**Screening crystals that contain germanium for a chosen value of the minimum direct gap**

The question here is which of 13 crystals that contain germanium has a minimum direct gap of 2.79 eV, within 0.09 eV. The minimum direct gap is calculated for one candidate at a time with LAK in VASP. For each candidate, the mean nearest-neighbour distance is already known from earlier calculations and is given in the following table.

| candidate | structure | mean nearest-neighbour distance (Å) |
|---|---|---|
| SiGe5 | Imm2 | 2.46 |
| Cs3AuGe4 | Pmmn | 3.01 |
| CsGeBr3 | cubic perovskite | 3.03 |
| ZrGeO3 | cubic perovskite | 2.25 |
| Si2Ge | P3m1 | 2.39 |
| TiGe | zinc blende | 2.57 |
| K2GeSnO4 | C2 | 2.07 |
| KBaGeO3F | P-6m2 | 2.11 |
| Mg2Ge | antifluorite | 2.77 |
| GeO2 | Pbcn | 1.88 |
| ZnCu2GeS4 | I-42m | 2.30 |
| MgGeP2 | I-42d | 2.40 |
| Hf2SiGeO8 | C2/m | 1.87 |

For crystals that contain germanium, earlier results indicate that a larger mean nearest-neighbour distance usually comes with a smaller minimum direct gap. The search uses this as a guide.

With Si2Ge as the first candidate, the result is 1.81 eV. Too low a result points to a smaller mean nearest-neighbour distance, and K2GeSnO4, at 2.07 Å, is calculated next, yielding 3.13 eV. Linear estimation from the last two results gives a mean nearest-neighbour distance of about 2.15 Å. Of the remaining crystals, KBaGeO3F, at 2.11 Å, lies nearest, and it yields 3.08 eV. The result is too high, so the next candidate should have a larger mean nearest-neighbour distance: ZrGeO3, at 2.25 Å, which gives 2.18 eV. After four runs, the search ends without a match. Going by the results so far and the rule that guided the search, the wanted crystal should have a mean nearest-neighbour distance between 2.11 Å and 2.25 Å, yet none of the untried candidates falls in that range. The closest result was that of KBaGeO3F, with 3.08 eV.